**Screening crystals of space group Cmmm by density**

Among 8 crystals of space group Cmmm, the aim is to find one with a density of 6.2 g/cm³, within 0.1 g/cm³, by calculating the density with PBE in VASP for one candidate after another. The table below lists the mean atomic mass, already known, for each candidate.

```json
[
  {"candidate": "Si6Ge", "mean atomic mass (u)": 34.4},
  {"candidate": "SiSn4", "mean atomic mass (u)": 100.6},
  {"candidate": "Si3C", "mean atomic mass (u)": 24.1},
  {"candidate": "SrRhB3", "mean atomic mass (u)": 44.6},
  {"candidate": "TiClF", "mean atomic mass (u)": 34.1},
  {"candidate": "PtSi4Ge", "mean atomic mass (u)": 63.3},
  {"candidate": "PdGe", "mean atomic mass (u)": 89.5},
  {"candidate": "Ti5W", "mean atomic mass (u)": 70.5}
]
```

For crystals of space group Cmmm, earlier results indicate that the density is mostly higher where the mean atomic mass is higher. The search uses this as a guide. Calculated first, Ti5W gives 6.9 g/cm³. Too high a result calls for a lower mean atomic mass, and PtSi4Ge, with 63.3 u, gives 6.2 g/cm³. The crystal thus meets the target within the tolerance, and the search ended.